We search 9 crystals of space group R-3m that contain germanium for a Drude plasma energy of 4.2 eV, within 0.1 eV, calculating one candidate at a time with PBEsol in the unnamed plane-wave code. Earlier calculations tell us the volume per atom of all the candidates. Let us write them down.

| candidate | volume per atom (Å³) |
|---|---|
| TaSiGe2 | 16.797 |
| ZrMoGe2 | 17.943 |
| ZrTaGe2 | 18.594 |
| Sc2GeSe | 20.056 |
| CaGe2 | 23.395 |
| TiTaGe2 | 17.138 |
| Sc2GeS | 18.646 |
| Sc2GeTe | 22.432 |
| ZrTiGe2 | 18.291 |

We lean on a trend from earlier results. In crystals of space group R-3m that contain germanium, the ones with a larger volume per atom mostly show a lower Drude plasma energy, and that tells us where to look.

Our first calculation, for ZrTiGe2, gives a Drude plasma energy of 2.3 eV. That lands too low. We choose TaSiGe2, which has a smaller volume per atom of 16.797 Å³, and get 5.7 eV. Fitting a straight line to the last two results, we land at a volume per atom of roughly 17.456 Å³. Among those left, TiTaGe2 is closest with 17.138 Å³, and it gives 4.2 eV. This crystal fits 4.2 eV, and the search ends here after three runs.